We look for the biaxial strain in the (001) plane that brings the volume per atom of BaTiO3 (cubic perovskite) to 12.69 Å³, with a tolerance of 0.03 Å³. Each run uses PBE in CP2K. Only the settings -4.5, -3, -1.5 and 0 % are available for runs.

The first run, at 0 %, gives 13.19 Å³.

So far the result is too high. We know that stretching a crystal usually gives it more volume. This tells us which side to search, and the next run uses −3 %, which gives 12.71 Å³.

With this result the search is complete.